### Screening crystals of space group Cmc2_1 by band gap

The task is to find, among 10 crystals of space group Cmc2_1, one whose band gap is 1.86 eV within 0.10 eV. The band gap comes from G0W0@PBE calculations in VASP, run for one candidate at a time. All geometries come from an earlier relaxation with rev-vdW-DF2.

Here is the mean atomic mass for all candidates, which was known beforehand.

| candidate | mean atomic mass (u) |
|---|---|
| ClF3 | 23 |
| BrF3 | 34 |
| IF3 | 46 |
| SnO | 67 |
| ZnGeO2 | 43 |
| GeO | 44 |
| ZnSnO2 | 54 |
| GePbO2 | 78 |
| SnPbO2 | 89 |
| GeSnO2 | 56 |

For crystals of space group Cmc2_1, earlier results link a higher mean atomic mass to a smaller band gap in most cases. This is used to pick the next candidate.

The search begins with ZnGeO2, which gives 2.19 eV. To bring the value down, the next candidate has a higher mean atomic mass: IF3 (46 u). The result is 4.85 eV. Against the rule of thumb, IF3 took the value further from the target. Clearly the mean atomic mass does not decide everything, and the search continues. To bring the value down, the next candidate has a higher mean atomic mass: GePbO2 (78 u). The result is 1.86 eV. This is close enough to 1.86 eV, and the search ends here after three runs.